We want to find, among 12 crystals that contain tungsten, one whose formation energy is -0.709 eV/atom to within 0.040 eV/atom. Each candidate is calculated in turn with rev-vdW-DF2 in VASP 6.6.1. We already know the mean atomic mass of every candidate, as the table below shows.

```
candidate     structure  mean atomic mass (u)
WTe2           P6_3/mmc                 146.3
W2Te3Se            Pmm2                 138.2
Hg2WO4             C2/c                  92.7
WS2                 R3m                  82.7
W4TeSe4S3            Pm                 106.3
Nb2WMoSe8          Imm2                  91.4
ZrWTeSe3           P3m1                 106.6
NbW2Mo3Se6S6      P-62m                  78.6
TiWS4                Cm                  60.0
TiWTe4               Cm                 123.7
NbReW2Se8          Pmm2                 106.5
WGeSe4             P2/m                  95.4
```

In earlier results for crystals that contain tungsten, the mean atomic mass and the formation energy mostly rise together, those with a higher mean atomic mass having a higher formation energy. We follow this trend in choosing.

The first candidate is TiWTe4, and its formation energy comes out as -0.286 eV/atom. Since the result is too high, we move to WGeSe4, whose mean atomic mass of 95.4 u is lower. Its result is -0.236 eV/atom. With WGeSe4 the result moved away from the target, so the mean atomic mass does not account for everything. Since the result is too high, we move to TiWS4, whose mean atomic mass of 60.0 u is lower. Its result is -1.090 eV/atom. The last two results, taken along a straight line, point to a mean atomic mass of about 75.8 u. Among those left, NbW2Mo3Se6S6 with 78.6 u is nearest, and it gives -0.868 eV/atom. From a linear estimate based on the last two candidates, a mean atomic mass of about 91.9 u should meet the target. The nearest remaining crystal is Nb2WMoSe8, with 91.4 u, and its result is -0.734 eV/atom. This settles the question: Nb2WMoSe8 gives -0.734 eV/atom, close enough to -0.709 eV/atom, after five runs.